## How the lattice parameter b of Si2N2O (Cmc2_1) depends on share of Si replaced by Ge

The question is at which share of Si replaced by Ge the lattice parameter b of Si2N2O (Cmc2_1) reaches 5.5018 Å, within 0.0100 Å. I answered it with r2SCAN calculations in the unnamed plane-wave code. The runs are limited to 0, 25, 50, 75 and 100 %.

Starting at 75 %, I got 5.6981 Å. That is too high. One run doesn't show which way to go, so I made a second one at 50 %. It gives 5.6308 Å. A straight line through the last two runs reaches the target at about 2 %. The nearest available setting is 0 %, which gives 5.5014 Å. This hits the target: 0 % gives 5.5014 Å.